We seek the share of Si replaced by Ge for which the calculated formation energy of Pd2Si (P-62m) equals -0.570 eV/atom within 0.007 eV/atom. All runs use PBE in GPAW 26.7.0. For this question, the available settings are 0, 33.3, 66.7 and 100 % only.

A first calculation at 100 % gives -0.529 eV/atom.

An extreme setting was used first, and the value it produced is above the target. Because no setting lies further out, the search proceeds inward to 33.3 %, which gives -0.638 eV/atom.

The last two results, joined by a straight line, meet the target at about 75 %. At 66.7 %, the available setting closest to this, the result is -0.572 eV/atom.

This is within the tolerance, so the search ends.